Which of 9 crystals that contain manganese has a longitudinal speed of sound of 7.109 km/s within 0.080 km/s? Longitudinal speed of sound is calculated one candidate at a time with MACE-MPA-0 in MACE 0.3.16. From previous calculations, the candidates have the following volumes per atom:

```json
[
  {"candidate": "MnNi9PdPt (P4mm)", "volume per atom (Å³)": 11.934},
  {"candidate": "TiMn3O6 (R3)", "volume per atom (Å³)": 11.054},
  {"candidate": "MnFePt2 (Pmmm)", "volume per atom (Å³)": 14.431},
  {"candidate": "MnCd3S4 (Pmm2)", "volume per atom (Å³)": 25.157},
  {"candidate": "MnNiS2 (R-3m)", "volume per atom (Å³)": 14.850},
  {"candidate": "Mn2Co3Ni3 (P-4m2)", "volume per atom (Å³)": 11.403},
  {"candidate": "MnNiF6 (R-3)", "volume per atom (Å³)": 12.228},
  {"candidate": "Mn3Fe3GeSn (P-6m2)", "volume per atom (Å³)": 12.990},
  {"candidate": "MnCdTe2 (R-3m)", "volume per atom (Å³)": 26.750}
]
```

The search is guided by earlier results for crystals that contain manganese: where the volume per atom is larger, the longitudinal speed of sound is mostly lower. Candidate 1 is Mn2Co3Ni3, with a longitudinal speed of sound of 6.072 km/s. Since the target is undershot, the next candidate is TiMn3O6, whose volume per atom is smaller at 11.054 Å³, and it returns 7.094 km/s. Close enough to 7.109 km/s, so this is the crystal sought.